Identification of a crystal with a prescribed band gap among crystals of two elements

Among 8 crystals of two elements, a crystal with a band gap of 0.547 eV within 0.090 eV is sought. The candidates are calculated one after another with rev-vdW-DF2 in CP2K 2026.2. The crystal structures had previously been relaxed with rVV10.

For all candidates the mean atomic mass is available beforehand, as given below.

```
candidate  structure  mean atomic mass (u)
GaP         P6_3/mmc                    50
PdS2            Pbca                    57
Nb2O5           C2/m                    38
GaAs        P6_3/mmc                    72
C5F4          P2_1/c                    15
V2O5             P-1                    26
GaN         P6_3/mmc                    42
SiP             C2/m                    30
```

Among crystals of two elements, a higher mean atomic mass has been found in earlier results to go mostly with a smaller band gap, and the selection was guided accordingly. Calculation of C5F4 as the first candidate yields 2.948 eV. To lower the result, a crystal with a higher mean atomic mass is selected: PdS2 (57 u). Its calculation yields 0.000 eV. A linear estimate from the two most recent results suggests a mean atomic mass of roughly 49 u. The closest candidate left is GaP, at 50 u, which yields 0.492 eV. This crystal meets the target within the tolerance and is thus the one being looked for.